Finding the biaxial strain in the (0001) plane that gives CoNi2Si6 (P-3m1) a chosen density

Suppose we need the density of CoNi2Si6 (P-3m1) to be 5.12 g/cm³, within 0.02 g/cm³. We find the biaxial strain in the (0001) plane that achieves this by calculating with PBEsol in Quantum ESPRESSO at one setting after another. The available settings are -4.5, -3, -1.5 and 0 %. Any answer therefore has to be one of these values.

We begin at 0 % and obtain 5.00 g/cm³.

The result so far is too low. Since stretching a crystal usually lowers its density, the next setting should lie on the side that corrects this, so we ran -1.5 %, which gave 5.11 g/cm³.

This meets the target within the tolerance, and the search stops here. All together, two runs were made.